**Finding the biaxial strain in the (111) plane that gives Li2O (antifluorite) a chosen density**

This section searches for the biaxial strain in the (111) plane that gives Li2O (antifluorite) a density of 2.034 g/cm³, within 0.005 g/cm³, using r2SCAN in GPAW 26.7.0. The available settings are -1.6, -0.8, 0, +0.8 and +1.6 %. Calculations at any other setting cannot be requested.

Our first setting is 0 %. The result is 2.010 g/cm³.

The next run uses -1.6 %. It was chosen because the value so far is too low and because stretching a crystal usually lowers its density. The result is 2.056 g/cm³.

A linear estimate based on the last two runs points to about -0.83 %. At -0.8 %, the closest setting available, we obtain 2.033 g/cm³.

With that, the target is reached within the tolerance and the workflow stops.